# Density among crystals of two elements

Out of 12 crystals of two elements, which one has a density of 3.0 g/cm³ (within 0.4 g/cm³)? To find out, we calculated the density for the candidates one after the other, using PBE in the unnamed plane-wave code. The known mean atomic mass values of the candidates are these:

| candidate | mean atomic mass (u) |
|---|---|
| NbAs (rock salt) | 83.91 |
| SbSe2 (CdI2 type) | 93.23 |
| W2Mo (P6/mmm) | 154.54 |
| SbS (rock salt) | 76.91 |
| PbF2 (I4_1/amd) | 81.73 |
| Si3Sn2 (P-3m1) | 64.33 |
| SrPb2 (I4/mmm) | 167.34 |
| Os2Bi (P4/nmm) | 196.48 |
| WSi4 (Ccce) | 59.24 |
| WSi4 (P-6m2) | 59.24 |
| AgBi2 (fluorite) | 175.28 |
| SiC5 (P3m1) | 14.69 |

Our choice was guided by earlier results for crystals of two elements, where those with a higher mean atomic mass mostly also have a higher density.

For Si3Sn2, our first candidate, we get a density of 4.5 g/cm³. This is too high, so next we tried a crystal with a lower mean atomic mass: WSi4 (Ccce), whose mean atomic mass is 59.24 u. It gives 6.6 g/cm³. The result for WSi4 (Ccce) is further from the target than before, which the rule of thumb did not predict. The mean atomic mass is only part of the story, and the search goes on. Since the result is too high, the next candidate should have a lower mean atomic mass. We take SiC5 (14.69 u) and get 3.3 g/cm³. Since this is within the tolerance of the target, we can stop here.